It is to be determined at which biaxial strain in the (0001) plane an in-plane stress of −6.512 GPa ± 0.600 GPa is obtained for Al10WMo (P312). PBEsol calculations are run in GPAW for this. Runs can be performed at the following settings only: -2, -1, +1 and +2 %.

A first run at +1 % gives 2.737 GPa. It is known that more stretching needs more tensile stress. With the current value too high, the search was therefore moved to −1 %, which gave −3.061 GPa. The linear estimate from the last two runs is about −2.2 %. At −2 %, the closest setting available, −6.478 GPa is obtained. The result lies close enough to the target, and no further runs are needed. In total, three runs were made.